# Finding the pressure that gives NiAg2Sn (Pmmn) a chosen lattice parameter a

For NiAg2Sn (Pmmn), the task is to find the pressure at which the lattice parameter a equals 4.54 Å to within 0.01 Å. The runs below are SevenNet-0 calculations done in SevenNet. You may choose only among 0, 5, 10 and 20 GPa, since no other settings can be run.

The first run, at 0 GPa, gives 4.65 Å. We know that pressure usually shortens the lattice parameters. With the current value too high, this points to 10 GPa as the next setting, which gives 4.54 Å. Since this is close enough to 4.54 Å, the search is complete.